The search determines the biaxial strain in the (010) plane at which the band gap of TiO2 (Pbcn) reaches 2.204 eV to within 0.020 eV, using PW91 calculations in GPAW. The calculations use structures relaxed earlier with PBE. Results are available solely for -3, -1.5, 0, +1.5 and +3 %.

A first calculation at 0 % yields 2.595 eV. The result exceeds the target, and a single run fixes no direction, so a trial at -3 % is made, giving 2.627 eV.

Since the value moved away from the target, +3 %, on the opposite side, is tried: 2.203 eV. The result matches the target of 2.204 eV within the tolerance, so the search ends after three runs.